The lattice parameter c of Ca5Ga2As6 (Pbam) as a function of pressure, and where it hits the target

At which pressure does the lattice parameter c of Ca5Ga2As6 (Pbam) reach 4.135 Å, within 0.002 Å? We answer this with MACE-MPA-0 calculations in MACE. Only the settings 0, 0.5, 1 and 2 GPa are available, so the search is limited to these values.

First setting: 2 GPa. Result: 4.106 Å. The current value is too low. From physics, pressure usually shortens the lattice parameters. That points us to 0.5 GPa, and the run gives 4.135 Å. That is within the tolerance, and the search ends after two runs.